Which of 14 crystals that contain manganese has a bulk modulus of 171.20 GPa, within 4.00 GPa? The bulk modulus is calculated for one candidate at a time with PET-OMat-S in UPET.

The volume per atom of each candidate, known from earlier calculations, is listed below.

| candidate | volume per atom (Å³) |
|---|---|
| ScMnNi2P2 (Pmc2_1) | 12.92 |
| Mg2Mn2N (P4/mmm) | 14.17 |
| MnFe6 (C2/m) | 11.30 |
| Mn3Au2PtSb3 (P3m1) | 21.71 |
| Mn5Ga3 (P6_3/mcm) | 14.02 |
| Mn7Co (Im-3m) | 11.45 |
| MnFeCo2 (C2/m) | 11.52 |
| NbMnGe2 (P2_1) | 15.90 |
| MnIn2Ni (P4/mmm) | 16.59 |
| MnFe2Ni9 (Cmmm) | 11.11 |
| Mn3Co2Ni7 (Pmmm) | 11.23 |
| La3MnAl2O9 (P4/mmm) | 11.44 |
| MnFe3 (Cmmm) | 11.26 |
| Mn4Co2SiGe (P-4m2) | 11.48 |

The choice is guided by earlier results for crystals that contain manganese, in which the bulk modulus is mostly lower where the volume per atom is larger.

Starting with Mn3Co2Ni7, the result is 165.65 GPa. Too low, so the search turns to a smaller volume per atom, choosing MnFe2Ni9 (11.11 Å³), which gives 172.69 GPa. It is thus the crystal sought, found after two runs.